My aim is a crystal among 8 crystals that contain ruthenium with a Young's modulus of 295.1 GPa, give or take 8.0 GPa. I run PBE calculations in CP2K for one candidate after another.

Earlier calculations already provide the volume per atom of each candidate. I list these values here.

| candidate | structure | volume per atom (Å³) |
|---|---|---|
| ZrRu | CsCl type | 17.646 |
| HfRu2Ge | P4/mmm | 15.617 |
| Al2RhRu | Heusler | 13.525 |
| FeRu | P4/mmm | 12.265 |
| Rh3Ru | Cu3Au type | 14.125 |
| AlRu2Mo | Heusler | 14.278 |
| RuSi | P2_13 | 13.337 |
| RuAs2 | Pnnm | 17.323 |

To choose the next candidate, I relied on earlier results for crystals that contain ruthenium: in these, a larger volume per atom mostly comes with a lower Young's modulus.

Starting with ZrRu, I get 210.7 GPa for the Young's modulus. The value is too low. So the next pick is HfRu2Ge, whose volume per atom is smaller, at 15.617 Å³. It gives 185.6 GPa. The result for HfRu2Ge moved away from the target, against the rule of thumb, so the volume per atom is not all that counts. I continue the search. Since the result is too low, I moved to Al2RhRu, whose volume per atom is smaller at 13.525 Å³. The result is 298.8 GPa. This is the crystal I was looking for, so the search ends after three runs.